## Finding the share of S replaced by Se at which LuS (rock salt) attains a chosen bulk modulus

Using PBE in the unnamed plane-wave code, I searched for the share of S replaced by Se at which the calculated bulk modulus of LuS (rock salt) equals 97.4 GPa to within 1.0 GPa. Calculations can be carried out only at the following settings: 0, 25, 50, 75 and 100 %.

The first run, at 50 %, gave 92.1 GPa.

The result is too low, but one point cannot show the direction of change, so I added a run at 25 %. This gave 97.1 GPa. With this value inside the tolerance, I stopped the search after two runs in total.